The aim is to find the biaxial strain in the (001) plane at which Al2CoNi (Pm) has a mean nearest-neighbour distance of 2.4377 Å within 0.0007 Å, using PET-OMat-S calculations in UPET 0.3.1. Runs are available only at -1.6, -0.8, 0, +0.8 and +1.6 %.

At 0 %, the starting point, the result is 2.4428 Å. The current value is too high, and stretching a crystal usually moves its atoms apart. This points to -1.6 % as the next setting. It gives 2.4358 Å. A straight line through the last two runs reaches the target at about -1.17 %. The nearest available setting, -0.8 %, gives 2.4391 Å. The available settings do not reach 2.4377 Å within the tolerance. It lies between the results for -1.6 % and -0.8 %, which are neighbours. -0.8 % is nearest, with 2.4391 Å. By linear interpolation, the target corresponds to about -1.14 %.